How the biaxial strain in the (001) plane can bring ZrHfO4 (P-4m2) to a wanted band gap

At which biaxial strain in the (001) plane does the band gap of ZrHfO4 (P-4m2) come to 3.91 eV, within 0.02 eV? This question is answered here with RPBE calculations in VASP 6.6.1. Only the settings -1, 0, +1 and +2 % were available for the runs.

Starting at 0 %, the calculation returns 4.28 eV. Since the value is too high and a single run cannot tell which direction to move in, a second run at +1 % was needed, and it gives 4.09 eV. A linear estimate from the last two runs puts the target near +1.9 %, so I chose the nearest available setting, +2 %, where the result is 3.91 eV. That is within the tolerance, so this run concluded the search.